I had 10 crystals that contain antimony and wanted one with a density of 5.321 g/cm³, give or take 0.050 g/cm³. Using PET-OMat-S+D3(BJ) in UPET, I calculated the density for one candidate after another.

For every candidate, the mean atomic mass is already known:

| candidate | mean atomic mass (u) |
|---|---|
| Ga3SbAs2 (I-4m2) | 80 |
| BiSb3Te4Se2 (Pm) | 124 |
| B6SbP5 (P31m) | 28 |
| Sb3As5Se12 (Pm) | 84 |
| In5BiSb4 (R3m) | 127 |
| BiSb2AsS6 (Cm) | 72 |
| Ga2SbAs (P-4m2) | 84 |
| InSbTeSe2 (R3m) | 104 |
| Ga2In2Sb2AsP (Pm) | 90 |
| Ga2B2Sb2AsP (Pm) | 64 |

Earlier results for crystals that contain antimony show that those with a higher mean atomic mass mostly have a higher density, and I used this to guide my choice.

First up is BiSb2AsS6, with a density of 5.073 g/cm³. That is too low, so next comes a crystal with a higher mean atomic mass: Ga3SbAs2, with 80 u. It gives 5.352 g/cm³. With this, the search is over: this crystal is the one I was after.